Using Quantum ESPRESSO 7.5 with PBEsol, we calculate the band gap of 9 crystals of space group R-3m that contain germanium one by one until one comes to 0.394 eV, within 0.090 eV.

Earlier calculations give the volume per atom of each candidate:

```
candidate   volume per atom (Å³)
SiGe                        21.3
NiRuGe4                     15.9
Zr2Si3GeN8                  10.3
LiFe6Ge4                    12.4
MgGeN2                       9.5
MgGeAs2                     19.8
BaGeF6                      13.7
MgGeP2                      17.5
GeC                         12.3
```

Candidates are chosen using a trend seen in earlier results for crystals of space group R-3m that contain germanium. Those with a larger volume per atom mostly show a smaller band gap. The calculation for LiFe6Ge4, the first candidate, yields a band gap of 0.000 eV. This is too low, so the next candidate has a smaller volume per atom: GeC, with 12.3 Å³. It gives 0.419 eV. That meets the target of 0.394 eV within the tolerance. The search ends here, after two runs.